Matching a target volume per atom in Sr2MoO4 (I4/mmm) by varying the pressure

The volume per atom of Sr2MoO4 (I4/mmm) is to be brought to 14.1 Å³, within 0.1 Å³. The required pressure is found by runs with PBE, done in CP2K. Only the settings 0, 2, 4 and 8 GPa are available for runs.

A first run at 8 GPa gives 13.8 Å³. The present value is too low. The side to search is set by a known relation: pressure lowers the volume per atom. Accordingly 2 GPa is used. It yields 14.3 Å³. The target is placed at about 4.4 GPa by a straight line through the last two runs. The run at 4 GPa, the nearest setting, gives 14.1 Å³. This is within the tolerance, and the search ends.